Target: a minimum direct gap of 1.780 eV for MoS2 (R3m), within 0.020 eV. Variable: number of layers. Method: RPBE in Quantum ESPRESSO 7.5. Geometry relaxation was done separately, with PBE+D3(BJ). The available settings are limited to 1, 2, 3 and 5 layers.

First run, at 3 layers: 1.635 eV. This is below the target. To find which way to go, a second run follows at 2 layers. It gives 1.702 eV.

The value moved toward the target without reaching it, so the next run goes further, to 1 layer. It gives 1.780 eV. This meets the target of 1.780 eV within tolerance, so no further runs are needed.